### Search over pressure for a chosen lattice parameter a in HfGeO3 (Amm2)

At which pressure does the lattice parameter a of HfGeO3 (Amm2) come to 3.9577 Å, within 0.0050 Å? Calculations with PBE in GPAW are used to answer this. Calculations are available only at the following settings: 0, 3, 6 and 9 GPa.

The first setting tried is 0 GPa, and the value there is 4.0495 Å. Because pressure usually shortens the lattice parameters, a value that is too high points the search towards 3 GPa, where the result is 4.0170 Å. The last two runs, joined by a straight line, point to about 8.5 GPa. The nearest setting that can be used is 9 GPa, giving 3.9547 Å. As this falls within the tolerance, the search is complete.